Finding the strain along [010] under uniaxial stress that gives ReWMo2S8 (Cm) the wanted density

The target is a density of 6.63 g/cm³ for ReWMo2S8 (Cm), within 0.01 g/cm³, and the setting to be found is the strain along [010] under uniaxial stress. All runs use PBE+D3(BJ) in VASP. Calculations can be run only at the following settings: -4.5, -3, -1.5 and 0 %.

The first run, at 0 %, gives 6.58 g/cm³. With the result too low, the choice of the next setting follows from the fact that stretching a crystal usually lowers its density. Running −3 % gives 6.69 g/cm³. A straight line through the last two runs reaches the target at about −1.4 %. The nearest available setting is −1.5 %, which gives 6.63 g/cm³. That is within the accepted range of the target, so the search finishes here.